Goal: a mean nearest-neighbour distance of 2.386 Å for Zn5Hg2TeS6 (R3m), within 0.001 Å, by tuning the biaxial strain in the (0001) plane. Calculations: PBEsol in VASP 6.6.1. For this, I am restricted to runs at -2, -1, 0, +1 and +2 %.

First setting tried: 0 %. Result: 2.381 Å. Result is too low. From physics, stretching a crystal usually moves its atoms apart. Next I ran +1 %, and it gave 2.386 Å. Close enough to 2.386 Å. Search done.